Question for this entry: at which pressure does the maximum zone-centre phonon frequency without LO shift of AlFeO3 (R32) come to 693.4 cm⁻¹ (within 1.0 cm⁻¹)? I answer it with PET-OMat-S runs in UPET. Runs are possible at 0, 2, 4 and 6 GPa and at no other setting.

Starting at 0 GPa, I get 666.5 cm⁻¹. My starting point was already at the end of the range, and the result there was too low. That leaves only one direction to go, so the next run was 4 GPa, which gave 684.3 cm⁻¹. The last two runs, joined by a straight line, point to about 6.0 GPa. The closest I can take is 6 GPa, which gives 693.1 cm⁻¹. This is within tolerance, so the search ends after three runs.